### Finding the pressure that gives PdPtTe2Se2 (Pm) a chosen lattice parameter c

Task: find the pressure at which PdPtTe2Se2 (Pm) has a lattice parameter c of 6.8764 Å, give or take 0.0020 Å. Each run uses PBE in CP2K. Only a fixed set of settings is allowed: 0, 0.5, 1 and 1.5 GPa.

The first run is at 0 GPa. It gives 6.8880 Å. The result so far is too high. Physics gives a guide here: pressure usually shortens the lattice parameters. Following it, we choose 0.5 GPa and obtain 6.8760 Å. That lies within the tolerance. The search is complete after two runs. To hit 6.8764 Å exactly, one would need about 0.483 GPa, by interpolation between the runs.